The task is to find, among 11 sheets that contain indium, one with an energy above the bulk of 0.340 J/m², within 0.005 J/m². Candidates are calculated one by one with SevenNet-0+D3(BJ) in SevenNet 0.13.0.

The table lists the mean nearest-neighbour distance of each candidate from earlier calculations.

```json
[
  {"candidate": "In2SeS", "form": "single layer", "mean nearest-neighbour distance (Å)": 2.60},
  {"candidate": "GaInSe2", "form": "2 layers", "mean nearest-neighbour distance (Å)": 2.57},
  {"candidate": "InTe", "form": "3 layers", "mean nearest-neighbour distance (Å)": 2.83},
  {"candidate": "GaInTeSe", "form": "3 layers", "mean nearest-neighbour distance (Å)": 2.63},
  {"candidate": "In6Se5S", "form": "2 layers", "mean nearest-neighbour distance (Å)": 2.63},
  {"candidate": "GaInSeS", "form": "2 layers", "mean nearest-neighbour distance (Å)": 2.51},
  {"candidate": "NbInP2Br2", "form": "single layer", "mean nearest-neighbour distance (Å)": 2.54},
  {"candidate": "GaIn3Se4", "form": "single layer", "mean nearest-neighbour distance (Å)": 2.59},
  {"candidate": "GaIn3TeSe3", "form": "single layer", "mean nearest-neighbour distance (Å)": 2.61},
  {"candidate": "InBi2SbTe4S2", "form": "3 layers", "mean nearest-neighbour distance (Å)": 2.87},
  {"candidate": "GaInTe2", "form": "3 layers", "mean nearest-neighbour distance (Å)": 2.70}
]
```

Earlier work on sheets that contain indium links mean nearest-neighbour distance to energy above the bulk. A larger mean nearest-neighbour distance mostly comes with a higher energy above the bulk. The choice of candidates follows this.

The search begins with GaIn3TeSe3. The result is 0.285 J/m². The result is below the target, so we pick a crystal with a larger mean nearest-neighbour distance. This is GaInTe2, with 2.70 Å. It yields 0.324 J/m². Too low. Next comes InTe, whose mean nearest-neighbour distance is larger at 2.83 Å. Its result is 0.338 J/m². This crystal is the one we were looking for. The search ends after three runs.